## Adjustment of biaxial strain in the (0001) plane to reach a target mean nearest-neighbour distance in K2BrCl (R-3m)

For K2BrCl (R-3m), the biaxial strain in the (0001) plane is sought at which the mean nearest-neighbour distance equals 3.1771 Å within a tolerance of 0.0020 Å. The mean nearest-neighbour distance is calculated with MACE-MPA-0+D3(BJ) using MACE. Calculations are available only at -3, -2, -1 and 0 %.

At -2 %, the starting point, the calculation gives 3.1666 Å.

The value obtained so far is too low. Since stretching a crystal usually moves its atoms apart, the next setting is 0 %, which gives 3.1875 Å.

The last two results, joined by a straight line, point to about -1.0 %. The nearest available setting is used, at -1 %, and gives 3.1771 Å.

With this result inside the tolerance, the search is complete after three runs.